**Biaxial strain in the (100) plane as a means of setting the volume per atom of AlGaIn2As4 (Pmm2)**

At which biaxial strain in the (100) plane does the volume per atom of AlGaIn2As4 (Pmm2) attain 24.835 Å³, within a tolerance of 0.050 Å³? This question is addressed by PBE+D4 calculations in VASP. The set of settings at which runs were possible comprises -2.4, -1.6, -0.8 and 0 % and no others.

A first calculation is made at 0 %, giving 25.464 Å³.
The value obtained so far is too high. Since stretching a crystal usually gives it more volume, the next run used -1.6 %, which gave 24.938 Å³.
The last step went in the right direction but not far enough, so the next run is made further on, at -2.4 %. It gives 24.688 Å³.
Although -2.4 % and -1.6 % are neighbouring settings whose results enclose the target of 24.835 Å³, both remain outside the tolerance. The search therefore ends without a match. The closest result, 24.938 Å³, belongs to -1.6 %, and interpolation suggests that the target would be reached at about -1.93 %.

The following table summarises all runs in the order in which they were performed.

| strain (%) | volume per atom (Å³) |
|---|---|
| 0 | 25.464 |
| -1.6 | 24.938 |
| -2.4 | 24.688 |